To find the biaxial strain in the (010) plane that gives Al2Ga4SbP5 (Cm) a minimum direct gap of 0.713 eV (within 0.010 eV), we ran a series of PBEsol calculations in Quantum ESPRESSO. For this question, the choice is limited to -1.6, -0.8, 0, +0.8 and +1.6 %, since those are the only settings at which runs are possible.

Run 1 is at −0.8 % and yields 0.671 eV. Too low. One run is not enough to know which way to go, so the next run is at +0.8 %. It gives 0.526 eV.

The last two runs suggest, by a straight line, a setting of about −1.26 %. At −1.6 %, the closest available, the result is 0.719 eV. This is acceptably close to the target of 0.713 eV, so the search is complete.